The target is a uniaxial stress of -10.135 GPa for TaWSi4 (C2/m). A deviation of up to 1.000 GPa is acceptable. We change the strain along [100] under uniaxial stress and calculate with PBE in VASP 6.6.1. Only the following settings can be chosen for a run: -3, -1.5, +1.5 and +3 %.

At +1.5 %, the first calculation yields 6.110 GPa. The current value is too high. Here the physics helps, since more stretching needs more tensile stress. The next setting is therefore -1.5 %. It gives -6.824 GPa.

The direction was correct, but the step was too small. So we try -3 %. The result is -14.172 GPa. We are left with two neighbouring settings, -3 % and -1.5 %. Their results enclose the target, -10.135 GPa. Still, neither is close enough. The best we have is -1.5 %, which gives -6.824 GPa. A linear estimate puts the target at about -2.2 %.

Every run we made so far appears in the table below. The runs are listed from first to last.

```
strain (%),uniaxial stress (GPa)
1.5,6.110
-1.5,-6.824
-3,-14.172
```